This page records a search among 11 crystals that contain gallium for a band gap of 0.40 eV (tolerance 0.07 eV). Each candidate was calculated individually with r2SCAN as implemented in VASP 6.6.1. For every candidate, the mean atomic mass is known beforehand and given below.

| candidate | structure | mean atomic mass (u) |
|---|---|---|
| Ga5Sb4As | P4/mmm | 91.1 |
| ZrHf3Ga2 | Fmm2 | 127.7 |
| Ga3Ag2Sn | C2/m | 90.6 |
| Ga3In2As4P | R3m | 76.9 |
| GaAu5P | P4/mmm | 155.1 |
| AlGa2In2As3P2 | Cm | 68.3 |
| AlGa2AsP2 | I-4m2 | 50.5 |
| Ga5In3As8 | Cm | 80.8 |
| Na3Ga2In3N6 | P-6 | 45.5 |
| Sc2GaInCd2C4 | I-42m | 54.7 |
| Lu2AlGaO6 | Cm | 54.3 |

The selection is guided by earlier results for crystals that contain gallium: in these, a higher mean atomic mass mostly goes with a smaller band gap. The first candidate is GaAu5P, whose band gap comes out as 0.00 eV. The value lies below the target. ZrHf3Ga2, whose mean atomic mass is lower at 127.7 u, is therefore calculated next and gives 0.00 eV. The next candidate is Ga5Sb4As, selected for its lower mean atomic mass of 91.1 u, since the previous value was too low. Its result is 0.00 eV. As the result falls short of the target, the search moves to a lower mean atomic mass. The next candidate, Ga5In3As8 (80.8 u), yields 0.41 eV. This is the crystal that was looked for, and the search concludes after four runs.